### Matching a desired Young's modulus within a set of crystals that contain niobium

Our question is which of 12 crystals that contain niobium has a Young's modulus equal to 75.2 GPa, within a tolerance of 8.0 GPa. We answer it by calculating one candidate at a time, with MACE-MPA-0 in MACE 0.3.16.

We start from earlier calculations, which provide the volume per atom of each candidate. The following table summarizes them.

```
candidate	structure	volume per atom (Å³)
NbMoSiC	P3m1	13.0
ScNbO4	C2/c	11.5
BaCaNb2O6	P4mm	13.9
HfNbPb2O6	P4/mmm	14.1
TiTaNb2Re4	P2_1/m	16.0
SrCaNb2O6	Pmm2	13.5
NbAl2Pt	I-4m2	15.6
Ti2NbN3	Cmmm	10.0
Nb4As2O	P-6m2	16.4
ScNb2InO8	P2	12.3
Ti2Ta3NbC6	C2	10.9
NbVCN	Pm	10.3
```

For crystals that contain niobium, earlier results suggest a simple rule: where the volume per atom is larger, the Young's modulus is mostly lower. We let this rule guide the search.

A first calculation is made for NbVCN. The result is 290.3 GPa.

This is too high, so we next choose a crystal with a larger volume per atom: HfNbPb2O6, whose volume per atom is 14.1 Å³. It gives 150.1 GPa.

From a straight line through the last two results we estimate a volume per atom of about 16.1 Å³. The best match among the remaining crystals is TiTaNb2Re4 (16.0 Å³), for which we find 304.4 GPa.

The result for TiTaNb2Re4 has moved away from the target, contrary to the rule of thumb. This shows that the volume per atom is not the only factor that matters. Since the value is too high, the next candidate should have a larger volume per atom. We take Nb4As2O (16.4 Å³) and find 70.6 GPa.

This crystal meets the target within the tolerance, which concludes the search.